Among 9 crystals that contain scandium, we look for one whose band gap is 2.16 eV, give or take 0.08 eV, using PW91 in VASP 6.6.1 to calculate one candidate after another. We already have the mean atomic mass of each crystal, as listed here.

\begin{tabular}{lrr}
\hline
candidate & structure & mean atomic mass (u) \\
\hline
ScAlO3 & P4/mbm & 23.99 \\
ScInN2 & P4/mmm & 46.95 \\
Ca2ScNbO6 & P4/mmm & 31.40 \\
ScPdSb & half-Heusler & 91.05 \\
ScInO3 & P6\_3/mmc & 41.55 \\
ScAl2InN4 & P-42m & 33.72 \\
ScAlO3 & R-3c & 23.99 \\
YScAl2N4 & Pmm2 & 30.48 \\
ScAgC2 & P4/nmm & 44.21 \\
\hline
\end{tabular}

A pattern from earlier results for crystals that contain scandium helps here: those whose mean atomic mass is higher mostly have a band gap that is smaller.

First up is ScAl2InN4, which gives 2.25 eV. That is too high, so the next candidate should have a higher mean atomic mass: ScInO3, at 41.55 u. It gives 2.22 eV. The value lies within the tolerance, which makes this crystal the answer to the search.